The target is a volume per atom of 20.806 Å³ for BeTe (zinc blende), with a tolerance of 0.090 Å³. The setting varied is pressure, and each point is calculated with PBEsol in Quantum ESPRESSO. Runs are restricted to 0, 2, 4 and 6 GPa, with no intermediate settings possible.

A first calculation at 6 GPa returns 20.281 Å³.

The current value is too low. It is known that pressure lowers the volume per atom. Accordingly, 4 GPa comes next and yields 20.792 Å³.

This is within the tolerance, so the search ends after two runs.